Runs with PET-OMat-S in UPET are used to find the share of Cd replaced by Ag at which the density of Cd (fcc) equals 8.5 g/cm³ within 0.1 g/cm³. Calculations are available only at the following settings: 0, 12.5, 50, 75 and 100 %.

The first run, at 50 %, gives 9.4 g/cm³. Since the result is too high and one run cannot tell the direction, a second run follows at 100 %. It gives 10.0 g/cm³. Reversing direction, the run at 12.5 % gives 8.5 g/cm³. This lies within the tolerance of the target, so the search ends after three runs.